This section looks for a crystal among 8 sheets that contain selenium whose interlayer binding energy is 0.29 J/m², within 0.01 J/m². Candidates are calculated one after another with PBE+D3(BJ) in the unnamed plane-wave code.

For each candidate, the layer spacing is already known from earlier calculations:

```
candidate                              form  layer spacing (Å)
BiSbSe3             turned 180°, Se over Se              10.49
GaSe                turned 180°, Se over Se               8.59
GaInSe2                parallel, Se over Ga               8.17
GeSeS                  parallel, Se over Ge               5.99
WSeS                     parallel, S over W               6.21
HfSe2      turned 180°, Se over a deeper Se               6.20
InSe                   parallel, Se over In               8.33
ZnSnSe2          parallel, Se over a hollow               7.87
```

The choice of candidates follows a pattern seen in earlier results for sheets that contain selenium: a larger layer spacing mostly comes with a lower interlayer binding energy.

The first candidate is GaSe, and its interlayer binding energy comes out as 0.20 J/m². With the result too low, ZnSnSe2 follows, having a smaller layer spacing of 7.87 Å. It gives 0.32 J/m². Drawing a straight line through the last two points, the target lies near a layer spacing of 8.05 Å. The closest candidate left is GaInSe2, at 8.17 Å, with a result of 0.30 J/m². That makes it the crystal sought, and the search stops after three runs.